### Finding the pressure that gives BaSnN3 (cubic perovskite) the wanted mean nearest-neighbour distance

I looked for the pressure at which BaSnN3 (cubic perovskite) has a mean nearest-neighbour distance of 2.3081 Å, within 0.0020 Å. The runs used PBE in SIESTA. We can only run it at 0, 1.5, 3 and 6 GPa.

The starting point was 0 GPa, which gave 2.3494 Å. So far the value is too high. Since pressure usually brings the atoms closer together, the next setting should be 1.5 GPa. It gives 2.3384 Å. Drawing a straight line through the last two points gives about 5.6 GPa. The closest I could run was 6 GPa, which gave 2.3081 Å. This lies within the tolerance of the target. The search took three runs.

Here are all the runs, in the order I made them.

```
pressure (GPa)	mean nearest-neighbour distance (Å)
0	2.3494
1.5	2.3384
6	2.3081
```